# The biaxial strain in the (10-10) plane at which RbLaS2 (R-3m) attains a prescribed in-plane stress

At which biaxial strain in the (10-10) plane does RbLaS2 (R-3m) reach an in-plane stress of -0.84 GPa, within 0.20 GPa? This is answered with PBEsol calculations in the unnamed code. Only the settings -2.4, -1.2, +1.2 and +2.4 % are available for calculation.

A first calculation at -2.4 % gives -1.96 GPa. The last result was too low. The relevant physical fact is that more stretching needs more tensile stress. Accordingly, +1.2 % was chosen next. This run gave 0.87 GPa. From a straight line through the last two results, the target lies at about -1.0 %. The next run is at -1.2 % and gives -0.94 GPa. The deviation from -0.84 GPa is within the tolerance. In total, the search took three runs.